## Finding the thickness of a film with (10-10) faces at which CdS (wurtzite) has a desired mean nearest-neighbour distance

This study addressed the thickness of a film with (10-10) faces required for a mean nearest-neighbour distance of 2.5094 Å in CdS (wurtzite), within 0.0020 Å. The mean nearest-neighbour distance was calculated with CHGNet 0.3.0+D3(BJ) using the chgnet package. Only the settings 3.6, 7.1, 10.7 and 14.3 Å were available for the calculations.

We started at 7.1 Å and obtained 2.4927 Å. The first value was too low. To find the direction of change, a run at 14.3 Å was added, yielding 2.5163 Å. Since the target fell between the values obtained at 7.1 Å and 14.3 Å, an intermediate run at 10.7 Å followed and yielded 2.5086 Å. The target of 2.5094 Å was thus met within the tolerance, and no further runs were made.